# Searching among crystals that contain aluminium for a wanted minimum optical phonon frequency

My aim was to find a crystal among 12 crystals that contain aluminium with a minimum optical phonon frequency of 75.55 cm⁻¹, allowing a deviation of 4.00 cm⁻¹. Each candidate was calculated separately with PET-OMAD-S in UPET. The table below lists the bulk modulus of each candidate, taken from earlier calculations.

```
candidate   structure  bulk modulus (GPa)
Al3NiCu2       P4/mmm                 131
Al8SbAs6P        Pmm2                  67
Al2Mo       CdI2 type                 155
AlIn3As3P          Pm                  60
Al4CuRu          I422                  98
Al5Tl2           C2/m                  47
Al7As3P4           Cm                  77
AlIn2P3          Imm2                  70
Al2Cu            Cmcm                  97
Ca2AlSb          Amm2                  40
Sc4Al3GaN8         Pm                 214
Zr4AlCd         P-6m2                  97
```

Earlier results for crystals that contain aluminium show that those with a higher bulk modulus mostly have a higher minimum optical phonon frequency. I used this to guide my choice. My first calculation was for Al2Cu, with a result of 83.62 cm⁻¹. Since the result was above the target, I moved to a lower bulk modulus and tried Al7As3P4 (77 GPa), which gave 74.05 cm⁻¹. This crystal matches the target of 75.55 cm⁻¹ within the tolerance, which ended my search.